The transverse strain of ZrSnPb2O6 (Pmm2) is to be brought to 0.407 % (tolerance 0.040 %) by varying the strain along [100] under uniaxial stress. Each run uses r2SCAN in VASP. The calculations can be done at -1.5, -0.75, +0.75 and +1.5 % and at no other settings.

Initial setting -0.75 %. Result: 0.200 %.

Value too low at this point. Because a crystal that is stretched in one direction usually shrinks across it, the correction points toward -1.5 %. Run at -1.5 %: 0.416 %.

That meets the target 0.407 % within tolerance. Search stopped after two runs.